The search is for one of 9 crystals of space group P-42m with a longitudinal speed of sound of 6.01 km/s, give or take 0.08 km/s. Each candidate is calculated in turn with r2SCAN in VASP. From previous calculations, the candidates have these values of mean nearest-neighbour distance:

```
candidate   mean nearest-neighbour distance (Å)
Al4SbAsP2                                  2.44
In4SbAs2P                                  2.64
Si5GeSn2                                   2.45
Al4SbAs2P                                  2.45
Al4Bi2SbAs                                 2.59
Cd4TeSe2S                                  2.63
Ga4SbAs2P                                  2.45
Si5Sn2Pb                                   2.48
In4SbAsP2                                  2.62
```

Past results for crystals of space group P-42m point the way, since a larger mean nearest-neighbour distance in these crystals has mostly come with a lower longitudinal speed of sound. The first candidate is Si5Sn2Pb, with a longitudinal speed of sound of 5.14 km/s. That falls short of the target, which points to a smaller mean nearest-neighbour distance. The choice is Al4SbAsP2, with a mean nearest-neighbour distance of 2.44 Å, and it comes out at 6.41 km/s. The result is above the target, so we turn to a crystal with a larger mean nearest-neighbour distance, namely Si5GeSn2 (2.45 Å), which gives 6.06 km/s. This is the crystal we were looking for.